**Locating the biaxial strain in the (100) plane at which Si3GeO8 (C2/m) attains a target maximum zone-centre phonon frequency without LO shift**

At which biaxial strain in the (100) plane does Si3GeO8 (C2/m) attain a maximum zone-centre phonon frequency without LO shift of 884.6 cm⁻¹ (tolerance 2.0 cm⁻¹)? This is addressed with PBEsol calculations performed in VASP 6.6.1. Calculations are available only at the following settings: -1, 0, +1 and +2 %.

The search starts at 0 %, giving 898.0 cm⁻¹.

The value exceeds the target, and the direction of change is not yet known. A run at +1 % gives 886.0 cm⁻¹. This meets the target of 884.6 cm⁻¹ within tolerance, and the search stops.